### On the shear strain between [001] and [110] at which Ti2Pt2SiGe (P-4m2) attains a set mean nearest-neighbour distance

The shear strain between [001] and [110] is to be found at which Ti2Pt2SiGe (P-4m2) has a mean nearest-neighbour distance of 2.515 Å, within 0.002 Å. Calculations are done with PET-OMAD-S in UPET 0.3.1. Only the settings 0, +2.25, +4.5 and +6.75 % can be used for runs.

At 0 %, the first result is 2.537 Å.

An extreme setting was used first and produced a result above the target. Only one side of the range is left to search. +4.5 % gave 2.516 Å. This is close enough to the target. The search was completed in two runs.